I looked for a crystal among 13 crystals that contain zirconium whose minimum direct gap is 0.883 eV to within 0.100 eV, computing one at a time with LDA in GPAW 26.7.0.

Each candidate's volume per atom, from earlier calculations:

```
candidate	volume per atom (Å³)
SrZr2PbO6 (Pmm2)	13.79
ZrAlAu (half-Heusler)	19.91
ZrPbS3 (Pnma)	22.24
Ba2ZrO4 (I4/mmm)	16.17
ZrWO5 (I4mm)	18.78
ZrS2 (P6_3mc)	21.33
BaZr2PbO6 (Cm)	14.08
ZrHf2TiS8 (P-42m)	18.86
ZrHf2TiO8 (Immm)	11.67
ZrHfPb2O6 (P4/mmm)	13.67
ZrHfSn2S8 (P3m1)	21.46
Ca2ZrTiO6 (P4/mmm)	12.22
ZrSnO4 (Cmmm)	12.07
```

Earlier results for crystals that contain zirconium show that a larger volume per atom mostly goes with a smaller minimum direct gap, which guides the choice here.

First up: Ca2ZrTiO6, giving 1.836 eV.

Above the target. A larger volume per atom is tried with Ba2ZrO4 (16.17 Å³), which gives 3.183 eV.

The result of Ba2ZrO4 moved away from the target, so the volume per atom is only part of the picture. Since the value is too high, the next candidate is ZrPbS3, whose volume per atom is larger (22.24 Å³). Result: 0.926 eV.

It matches 0.883 eV, which ends the search after three runs.